**Which of the crystals that contain tin has the wanted Debye temperature**

The task is to find, among 10 crystals that contain tin, a crystal with a Debye temperature of 415 K, to within 10 K. Each candidate is calculated separately with GFN1-xTB in tblite.

The mean nearest-neighbour distance of each candidate has been calculated before. These results are collected below.

| candidate | structure | mean nearest-neighbour distance (Å) |
|---|---|---|
| Si5SnN8 | R-3m | 1.848 |
| Si9GeSn6 | R3m | 2.483 |
| Si3Ge4Sn | P-43m | 2.481 |
| Si5GeSnC3 | Cm | 2.025 |
| Ge3Sn2 | Cm | 2.511 |
| Si21Ge2Sn | Cmm2 | 2.414 |
| GeSn | Pmma | 2.569 |
| SiSn4 | R-3m | 2.686 |
| Si3Sn7 | R3m | 2.628 |
| Si5GeSn2 | Cm | 2.458 |

We can make use of earlier results for crystals that contain tin. In those, the mean nearest-neighbour distance and the Debye temperature mostly move in opposite directions, so a larger mean nearest-neighbour distance points to a lower Debye temperature. Our first calculation is for Si5GeSn2. The Debye temperature is 324 K. That is too low, so next we pick a crystal with a smaller mean nearest-neighbour distance: Si21Ge2Sn, at 2.414 Å. It gives 416 K. The result lies within the tolerance, so we have found the crystal we wanted after two runs.